The task is to find which of 16 crystals of space group I4mm has a formation energy of -1.7259 eV/atom, to within 0.1000 eV/atom. The formation energy is calculated for one candidate at a time with SevenNet-l3i5 in SevenNet. Previous calculations provide the mean nearest-neighbour distance for each candidate, as follows.

```
candidate	mean nearest-neighbour distance (Å)
TaNb3In2Ge4Sb2	2.7568
KLuIrO4	2.0798
CsLaIrO4	2.1919
TiSnPb2O6	2.1128
HfTi2CN2	2.1304
HfNb2V2N5	2.1043
YScInN3	2.2826
BaCuSnO4	2.1273
Nb2VCN2	2.1095
ZrSnPb2O6	2.1712
K2OsI5Br	2.9426
InBiSeO2	2.4258
LaTiAgO4	2.0699
Sr3ScNbO7	2.1421
GaIn4SbAs4	2.7460
HfSnPb2O6	2.1713
```

Among crystals of space group I4mm, a larger mean nearest-neighbour distance has generally gone with a higher formation energy in earlier results, and the search is steered accordingly.

YScInN3 was calculated first and gives -1.0888 eV/atom.

Since the value is too high, the search moves to a smaller mean nearest-neighbour distance and takes LaTiAgO4 (2.0699 Å), which yields -2.5414 eV/atom.

The straight line through the two latest results meets the target at a mean nearest-neighbour distance of about 2.1893 Å. Among the remaining crystals CsLaIrO4, with 2.1919 Å, is closest, and its result is -1.6894 eV/atom.

The result lies within tolerance of the target of -1.7259 eV/atom, so the search closes with this crystal.